### Picking one of the crystals that contain indium by its effective electron mass

In this exercise we look among 11 crystals that contain indium for one with an effective electron mass of 0.144 mₑ, within 0.010 mₑ. The effective electron mass is calculated for one candidate at a time with PBE in SIESTA. All calculations start from structures that were relaxed with PBEsol in a previous step.

Before starting, we gather the band gap of each candidate from earlier calculations in the following table.

| candidate | band gap (eV) |
|---|---|
| Al3In2As4P (Imm2) | 1.252 |
| AlInO3 (R32) | 2.516 |
| AlGaInP3 (P3m1) | 1.245 |
| InAlN2 (Pmc2_1) | 1.534 |
| YGaInN3 (Imm2) | 0.729 |
| MgAlInO4 (R3m) | 2.633 |
| ScInO3 (R3c) | 2.891 |
| In7AsP6 (Cm) | 0.645 |
| Al2GaIn4P7 (R3m) | 0.987 |
| Al2In2SbAs3 (C2) | 0.655 |
| Al2InB3N6 (Cm) | 2.599 |

We can guide the search with a trend seen in earlier results for crystals that contain indium: where the band gap is larger, the effective electron mass is mostly larger as well.

As a first candidate we take Al2InB3N6, which gives 0.501 mₑ.

The result lies above the target. Following the rule of thumb, we pick a crystal whose band gap is smaller, namely In7AsP6 (0.645 eV), and obtain 0.051 mₑ.

A straight line through the last two results puts the target at a band gap of about 1.049 eV. Nearest remaining: Al2GaIn4P7 (0.987 eV), which gives 0.137 mₑ.

With this result the search is over, because this crystal is the one being sought.